# Screening crystals that contain magnesium for a target elastic constant C44

Which of 11 crystals that contain magnesium has an elastic constant C44 of 17 GPa, to within 2 GPa? We calculate the elastic constant C44 for one candidate at a time, using PBEsol in VASP 6.6.1. From earlier calculations we already know the mean nearest-neighbour distance of each candidate:

```
candidate   structure  mean nearest-neighbour distance (Å)
MgPb3      Cu3Au type                                 3.41
Mg3SeS2         I-4m2                                 2.47
MgP2O6       P4_2/mnm                                 1.74
Y3Mg2Al         P-3m1                                 3.17
MgSb2O6       P-42_1m                                 1.95
MgInHC         P4/mmm                                 2.20
MgSnPbSe3        P3m1                                 2.88
RbMgSb         P4/nmm                                 3.18
Mg4GeSn        P4/mmm                                 2.81
Ca2MgSbN       P4/mmm                                 2.48
MgCdTe2         I-42d                                 2.79
```

A helpful pattern from earlier results on crystals that contain magnesium is that a larger mean nearest-neighbour distance usually comes with a lower elastic constant C44. We follow it when choosing.

Our first calculation is for MgSb2O6, and it gives 75 GPa. The result is above the target, so the next candidate should have a larger mean nearest-neighbour distance. We choose Ca2MgSbN, with 2.48 Å, and get 66 GPa. Since the value is too high, we look for a larger mean nearest-neighbour distance. Y3Mg2Al has 3.17 Å, and its result is 27 GPa. The last two results define a straight line that reaches the target at a mean nearest-neighbour distance of about 3.35 Å. MgPb3, with 3.41 Å, is the closest of the remaining crystals, and it gives 17 GPa. This is close enough, so this crystal is our answer after four runs.